Matching a target band gap of MoSe2 (P6_3/mmc) through adjustment of the number of layers

Calculations with LDA in FLEUR MaX-R8.1 are used to find the number of layers at which the band gap of MoSe2 (P6_3/mmc) matches 1.549 eV, with a tolerance of 0.040 eV. The crystal structures used in these calculations had previously been relaxed with PBE+D3(BJ). Runs were possible at 1, 2, 3 and 4 layers only, and the discussion below is confined to these settings.

A first run is made at 3 layers, yielding 0.881 eV. The result is too low. Since one run alone does not indicate the direction in which to proceed, a further calculation follows at 4 layers, which yields 0.806 eV.

The previous step took the value further from the target. Reversing direction, a run at 2 layers yields 1.053 eV. The previous step brought the value closer to the target without reaching it. Continuing in the same direction, a run at 1 layer yields 1.558 eV. The deviation from the target is within the tolerance. The search is accordingly complete after four runs.